Looking among 12 crystals that contain nickel for a formation energy of −0.451 eV/atom within 0.060 eV/atom. Formation energy is calculated for one candidate at a time, with PBE in VASP 6.6.1. Earlier calculations give the mean nearest-neighbour distance of each candidate:

```
candidate    structure  mean nearest-neighbour distance (Å)
RbNiP3O9            R3                                1.666
FeCo2NiB4           Pm                                1.958
GaNi3Bi          P-6m2                                2.440
Ni6MoSi6        P6/mmm                                2.376
NiPdTeS           P3m1                                2.540
Ti2Ni2PtGe      Pmn2_1                                2.481
NiIrRuSi6         P3m1                                2.408
MnNi3       Cu3Au type                                2.522
VNi4Mo            C2/m                                2.537
Ba2FeNiO6       P4/mmm                                2.119
In3Ni2Au          Cmmm                                2.695
CoNiSn2           Pnnm                                2.594
```

In earlier results for crystals that contain nickel, the formation energy is mostly higher when the mean nearest-neighbour distance is larger. This is used to pick candidates. Run 1 is NiIrRuSi6, with formation energy at −0.378 eV/atom. The result is too high, so Ba2FeNiO6 follows, its mean nearest-neighbour distance smaller at 2.119 Å. Result −1.655 eV/atom. The last two results, joined by a straight line, reach the target at a mean nearest-neighbour distance of approximately 2.391 Å. The next candidate is therefore Ni6MoSi6 (2.376 Å), giving −0.469 eV/atom. This crystal lies within tolerance of the target, and the search is complete.